The biaxial strain in the (001) plane giving a strain normal to the plane of -1.119 % ± 0.100 % for AlGa4In3As8 (Pm) is sought. Runs are made with PBE in VASP 6.6.1. Runs are possible only at the following settings: -2, -1, +1 and +2 %.

A first run at -2 % gives 1.283 %. Result so far: too high. It is known that a crystal that is stretched in a plane usually gets thinner across it. Accordingly, +1 % was run next and gave -0.550 %. The linear estimate is about +1.9 %. Nearest setting: +2 %. Result: -1.077 %. This meets the target of -1.119 % within the tolerance. No further runs were made.